# Finding the strain along the line at right angles to a shortest lattice vector under uniaxial stress that gives PtSe2 (single layer) the wanted minimum direct gap

This memo describes a search for the strain along the line at right angles to a shortest lattice vector under uniaxial stress at which PtSe2 (single layer) has a minimum direct gap of 1.39 eV, within 0.01 eV. Each run is a calculation with LDA in SIESTA. Calculations can be run only at the following settings: 0, +1, +2 and +4 %.

At 0 %, the first calculation gives 1.54 eV. The starting setting sat at the edge of what is available, and the value it produced is too high. That leaves only settings on one side. Running +2 % next gives 1.47 eV. A linear estimate from the last two runs puts the target at about +4.3 %. We run the nearest available setting, +4 %, and get 1.40 eV. With this result inside the tolerance, the search for 1.39 eV is complete after three runs.

The table below lists every run described above, in the order in which they were carried out.

| strain (%) | minimum direct gap (eV) |
|---|---|
| 0 | 1.54 |
| 2 | 1.47 |
| 4 | 1.40 |